Finding the biaxial strain in the (001) plane that gives CsW2O6 (Fd-3m) a chosen volume per atom

For CsW2O6 (Fd-3m), we look for the biaxial strain in the (001) plane that gives a volume per atom of 16.38 Å³, to within 0.03 Å³. Each run is a PBE calculation in Quantum ESPRESSO 7.5. Only the settings 0, +1, +2 and +3 % are open to calculation, and no values in between can be tried.

Our first calculation is made at 0 %. It gives 15.79 Å³.

So far the value is too low. Physics gives a clear hint here: stretching a crystal usually gives it more volume. Following that hint, we move to +2 % and obtain 16.19 Å³.

A linear estimate from the last two runs puts the target near +2.9 %. The nearest setting we can use is +3 %, and it gives 16.39 Å³.

This is within the tolerance, and the search ends here after three runs.